Search over biaxial strain in the (0001) plane for a chosen density in AlGa2N3 (P3m1)

Search over the biaxial strain in the (0001) plane for AlGa2N3 (P3m1), target density 4.958 g/cm³, tolerance 0.010 g/cm³. Method r2SCAN, program VASP 6.6.1. Settings that can be run are limited to 0, +1, +2 and +3 %.

Run 1, at 0 %, gives 5.200 g/cm³. Current value: too high. Since stretching a crystal usually lowers its density, the next setting is +1 %. Result: 5.118 g/cm³. A straight line through the last two runs reaches the target at about +3.0 %. Nearest available setting +3 %: 4.959 g/cm³. That meets the target 4.958 g/cm³ within tolerance. Search stopped after three runs.